Target: maximum atomic spin moment of Fe2As (P4/nmm) equal to 2.28 μB ± 0.01 μB, varying the thickness of a film with (100) faces. Method: PBEsol, run in VASP 6.6.1. The set of permitted settings is restricted to 3.6, 5.4, 7.1 and 8.9 Å.

At 7.1 Å the calculation yields 2.48 μB.
The value is above the target. To find which way the setting must move, a second run is made at 3.6 Å, which gives 2.29 μB.
The tolerance is met, and no further runs are needed. The search took two runs.